Finding a crystal with a wanted longitudinal speed of sound among crystals of space group Cm

The question was which of 12 crystals of space group Cm has a longitudinal speed of sound of 3.3 km/s, within 0.2 km/s. The longitudinal speed of sound had to be calculated with PET-OMat-S+D3(BJ) in UPET 0.3.1 for one candidate at a time. For all candidates the mean atomic mass was already available, as follows:

```
candidate      mean atomic mass (u)
ZnHg3Se4                     122.88
Ga3InSbAs3                    83.81
ScAl2GaIn2N6                  40.19
CdHg3Te3Se                   146.99
Al2In3SbP4                    64.41
Al2Ga2InN5                    37.83
Hg4Te3Se                     158.02
ZrTi2VO8                      30.49
Al3In3Bi3As2P                102.76
MnCdTe2                      105.64
In2AsP                        83.88
MnHgTe2                      127.68
```

Among crystals of space group Cm, a higher mean atomic mass has mostly gone together with a lower longitudinal speed of sound in earlier results, and this guided the search. The search began with Al2In3SbP4, which gave 5.0 km/s. The result being too high, the next candidate was Al3In3Bi3As2P, which has a higher mean atomic mass (102.76 u). It gave 3.8 km/s. From a linear estimate through the last two results, a mean atomic mass of about 118.74 u would be needed. The nearest candidate left was ZnHg3Se4, at 122.88 u, giving 3.0 km/s. The last two results, taken on a straight line, point to a mean atomic mass of about 115.34 u. With 105.64 u, MnCdTe2 comes nearest of the remaining candidates, and its result was 3.2 km/s. That result identifies the crystal I was looking for, and no further candidates were examined.